## Finding the strain along [0001] under uniaxial stress that gives NbCo6Mo (P-6m2) the volume per atom we want

Which strain along [0001] under uniaxial stress gives NbCo6Mo (P-6m2) a volume per atom of 11.646 Å³, to within 0.007 Å³? We find out by calculating with PBE in VASP 6.6.1. We can only run calculations at -2.25, -1.5, -0.75 and 0 %, so those are the settings we have to work with.

Running first at 0 %, we get 11.737 Å³.

Right now we are too high. Here the physics helps: stretching a crystal usually gives it more volume. That points us to −1.5 %, which gives 11.647 Å³. That is within the tolerance, so we stop here after two runs.